## On the share of In replaced by Al at which GaIn3Te4 (I-42m) attains a prescribed volume per atom

Calculations with VASP, using PBEsol, are employed to determine the share of In replaced by Al at which the volume per atom of GaIn3Te4 (I-42m) equals 28.0 Å³ to within 0.2 Å³. Calculations are, however, available only at 0, 33.3, 66.7 and 100 %, so the answer must be drawn from these settings alone.

The first run, at 100 %, gives 26.0 Å³. At the extreme setting tried first, the value came out too low. This leaves only the settings on one side of it, and of these 66.7 % is the next to be tried, yielding 27.4 Å³. The direction was correct and the distance insufficient. A run at 33.3 %, further along, gives 28.1 Å³. With the target met to within the tolerance, nothing further is required. By interpolation, the setting that gives precisely 28.0 Å³ is about 38.1 %.